At what pressure does the density of HfTi3Si2Ge2 (Pm) come to 6.948 g/cm³, within 0.010 g/cm³? Calculations with PBEsol in VASP answer this. The available settings are limited to 0, 1.5, 3, 4.5 and 6 GPa.

We start at 1.5 GPa and get 7.016 g/cm³.

Our current value is too high, and pressure raises the density. The search therefore moves to 0 GPa, which gives 6.947 g/cm³. This is close enough to the target, and no further runs are needed.